### Tuning the c-axis Drude plasma energy of MoC (WC type) by pressure

At what pressure is the c-axis Drude plasma energy of MoC (WC type) equal to 3.96 eV, within 0.01 eV? We answer with r2SCAN runs in the unnamed code. The search is restricted to 0, 5, 10, 15 and 20 GPa, since no other settings can be run.

The first run, at 0 GPa, gives 3.79 eV. The first run, at an end of the range, falls short, so the remaining candidates all lie on one side of it. The next, 10 GPa, yields 3.91 eV.

Drawing a straight line through the last two points puts the target near 14.2 GPa. We run the nearest setting, 15 GPa, and get 3.96 eV. The result meets the target 3.96 eV within the tolerance, so no further run is needed.